The pressure required for a chosen density in SiGeO4 (Fmmm)

Our task is to locate the pressure that brings the density of SiGeO4 (Fmmm) to 2.448 g/cm³, within 0.010 g/cm³, by means of rigid-ion Morse calculations in LAMMPS. Only the settings 0, 3, 6 and 12 GPa may be used for runs. Intermediate values are not accessible.

The calculation at 0 GPa, our starting point, gives 2.328 g/cm³.

Because pressure raises the density, a result that is too low tells us on which side of the current setting to look. The next run uses 6 GPa and yields 2.448 g/cm³.

The result is within the tolerance, so the target of 2.448 g/cm³ is met and no further runs are needed.